**Finding a crystal with a given effective electron mass among crystals that contain aluminium**

Among 16 crystals that contain aluminium, the task is to identify a crystal whose effective electron mass equals 0.405 mₑ within 0.040 mₑ. Each candidate in turn is calculated with LDA in CP2K 2026.2. The crystal structures were not relaxed with the method used for the properties but, in a preceding step, with r2SCAN. The following table collects the band gap of every candidate, taken from earlier calculations.

| candidate | structure | band gap (eV) |
|---|---|---|
| LaAl2BiO6 | I-42m | 2.27 |
| Al2Ga4As3P3 | P3m1 | 0.67 |
| Al2CdS2O2 | Imma | 0.94 |
| Al2GaInN4 | P-6m2 | 1.32 |
| Al5B2N7 | R3m | 2.99 |
| Al6Sb3As2P | Cm | 0.57 |
| Al5InP6 | P3m1 | 1.29 |
| Sc5Al3N8 | R-3m | 0.30 |
| AlGaCu2O4 | Imm2 | 1.36 |
| Al8Sb6AsP | Amm2 | 0.70 |
| MgAl2SnO6 | R32 | 1.68 |
| AlGaIn2N4 | Pm | 0.69 |
| Rb2Al2As2O7 | Imm2 | 3.47 |
| LaYAl2O6 | R32 | 4.48 |
| Al8SbAs7 | Pm | 1.16 |
| YScAl2N4 | P4/mmm | 0.32 |

For crystals that contain aluminium, it is known from earlier results that the band gap and the effective electron mass mostly rise together: those with a larger band gap tend to have a larger effective electron mass. This served as a guide in choosing. For Al2Ga4As3P3, the first candidate, the effective electron mass is 0.099 mₑ. This is too low, so a crystal with a larger band gap is tried next: MgAl2SnO6, whose band gap is 1.68 eV. It gives 0.326 mₑ. A straight line through the last two results puts the target at a band gap of about 2.03 eV. Of the remaining candidates, LaAl2BiO6 comes nearest, with 2.27 eV, and it gives 0.273 mₑ. Against the rule of thumb, LaAl2BiO6 lies further from the target than the previous candidate. Evidently the band gap is not all that counts, and further candidates are considered. Since the result lies below the target, the next candidate should have a larger band gap. This is Al5B2N7, with 2.99 eV, and its calculation gives 0.384 mₑ. This crystal therefore meets the target of 0.405 mₑ, and no further candidates need to be examined.